# Ionisation energy across films with (11-20) faces

There are 10 films with (11-20) faces to choose from. We want one whose ionisation energy is 5.77 eV, to within 0.10 eV. The ionisation energy is calculated for each candidate in turn, with VASP at the HSE06 level. We already have band gaps for all candidates from earlier calculations. They are listed below.

```
candidate           crystal structure    film  band gap (eV)
Hf2CN4(11-20)                   P-3m1   8.8 Å          2.948
La2MgHfO6(11-20)                  R-3  11.4 Å          5.171
CdCN2(11-20)                     R-3m  15.9 Å          3.338
SrZn2P2(11-20)                  P-3m1   8.1 Å          1.919
ZnAl4As4Se(11-20)                 R3m   4.0 Å          2.740
SrTa2O6(11-20)                  P-31m  10.6 Å          5.831
Mg2Zn3TeSe4(11-20)                R3m   8.2 Å          2.956
Sc2SeC(11-20)                     R3m   5.6 Å          1.570
MgSnPbSe3(11-20)                 P3m1   4.1 Å          2.571
ZrZnN2(11-20)                    P3m1   9.8 Å          3.299
```

In earlier results for films with (11-20) faces, candidates whose band gap is larger mostly have an ionisation energy that is higher. We rely on this when choosing.

Candidate 1 is Mg2Zn3TeSe4(11-20). It gives 6.33 eV. The result is above the target. The next candidate should have a smaller band gap. We take MgSnPbSe3(11-20), whose band gap is 2.571 eV, and get 5.50 eV. A straight line through the last two points hits the target near a band gap of 2.696 eV. The best remaining match is ZnAl4As4Se(11-20), at 2.740 eV. Its result is 6.14 eV. After three runs, the search ends without a match. The results point to a band gap between 2.571 eV and 2.740 eV for the wanted crystal. No candidate left to try has a band gap in that window. The nearest value came from MgSnPbSe3(11-20), with 5.50 eV.